We have 11 crystals of 5 elements and want one with a band gap of 0.909 eV, within 0.080 eV. The band gap is calculated for one candidate at a time, with LDA using VASP 6.6.1.

For each candidate, the formation energy is known from earlier calculations:

| candidate | formation energy (eV/atom) |
|---|---|
| ZrHfSiGeO8 (P-1) | -3.12 |
| NbGa4Fe2WGe4 (I-42m) | -0.07 |
| Bi2Sb2Te2Se3S (Cm) | -0.24 |
| Na6Cr2BrClO8 (P4mm) | -2.10 |
| BaSrTiSnO6 (P4/mmm) | -3.08 |
| Y2Sc4AlInN8 (Fmmm) | -1.79 |
| Sc2AlGaIn2N6 (C2) | -1.02 |
| Sc3Al3In5BN12 (P31m) | -0.98 |
| CsHgSbSe2S (Cmc2_1) | -0.56 |
| BaSrCuBrO2 (R3m) | -2.30 |
| KPbIBrCl (Pmmm) | -1.34 |

The choice is guided by earlier results for crystals of 5 elements. In these, a higher formation energy mostly comes with a smaller band gap.

1. Our first choice is NbGa4Fe2WGe4, and its band gap turns out to be 0.000 eV.
2. As the value falls short of the target, a crystal with a lower formation energy is chosen next. This is Sc2AlGaIn2N6, at -1.02 eV/atom, and the result is 2.160 eV.
3. Joining the last two results with a straight line points to a formation energy near -0.47 eV/atom. The closest remaining candidate is CsHgSbSe2S, at -0.56 eV/atom, which yields 0.908 eV.

That is close enough to 0.909 eV, and the search ends with this crystal.